## Tuning the mean nearest-neighbour distance of Ir2RuWO8 (Cmmm) by biaxial strain in the (010) plane

The study seeks the biaxial strain in the (010) plane at which Ir2RuWO8 (Cmmm) has a mean nearest-neighbour distance of 1.9874 Å, within 0.0009 Å. We run PET-OMat-S in UPET to find it. Runs are available at -1, -0.5, 0, +0.5 and +1 % and at no other setting.

We start at -1 % and obtain 1.9729 Å.

It is known that stretching a crystal usually moves its atoms apart. As the present result is too low, the search continues with 0 % and finds 1.9830 Å.

The linear estimate from the last two runs points to about +0.44 %, so we run at +0.5 %, the closest available setting. It yields 1.9871 Å.

This is within the tolerance, so the search ends.